# Searching crystals that contain platinum for a given minimum direct gap

Our target is a minimum direct gap of 3.29 eV, within 0.10 eV, among 9 crystals that contain platinum. The minimum direct gap is calculated one crystal at a time with HSE06 in VASP. The structures used here had already been relaxed with PBE. We start from the known mean atomic mass of each candidate:

```
candidate       structure  mean atomic mass (u)
Rb2PtF6             P-3m1                  53.3
PtSnSe              P2_13                 130.9
Ti3Pt3SiGe2          P3m1                 100.2
Ag2PtF6             P-3m1                  58.3
Hf3PtS8              R-3m                  82.3
TiPtSi       half-Heusler                  90.3
PtF4                 Fdd2                  54.2
Cs2PtF6             P-3m1                  63.9
TiPt2SnS8            C2/m                  67.8
```

Among crystals that contain platinum, a higher mean atomic mass mostly goes with a smaller minimum direct gap, according to earlier results. That helps us pick the next candidate. Our first calculation, for Rb2PtF6, gives 4.78 eV. Too high, so we move to a higher mean atomic mass and try Hf3PtS8 (82.3 u), which gives 1.70 eV. Drawing a straight line through the two latest results, we expect the target near a mean atomic mass of 67.3 u. We take TiPt2SnS8 (67.8 u) and get 1.34 eV. For TiPt2SnS8, the value went the wrong way despite the rule of thumb. Clearly the mean atomic mass does not decide everything, and the search continues. Since the result is below the target, we pick PtF4, with a lower mean atomic mass of 54.2 u. Result: 3.25 eV. That is within the tolerance, so the search is over.